The question is simple to state: what pressure gives Sn (I4_1/amd) a basal-plane product of resistivity and mean free path of 7.704 ×10⁻¹⁶ Ω m², to within 0.010 ×10⁻¹⁶ Ω m²? Calculations with PBE in SIESTA provide the answer. The crystal structures used here had already been relaxed with PBEsol. The settings at which I am able to carry out runs are 0, 1, 2 and 3 GPa.

My first run is at 2 GPa. The result is 7.726 ×10⁻¹⁶ Ω m². The value so far is too high, but I do not yet know which way to go. A second run at 3 GPa gives 7.678 ×10⁻¹⁶ Ω m². The search ends without a match. 2 GPa and 3 GPa are neighbouring settings whose results bracket 7.704 ×10⁻¹⁶ Ω m², yet both miss the tolerance. I report 2 GPa as the closest, at 7.726 ×10⁻¹⁶ Ω m², and a linear interpolation puts the target near 2.5 GPa.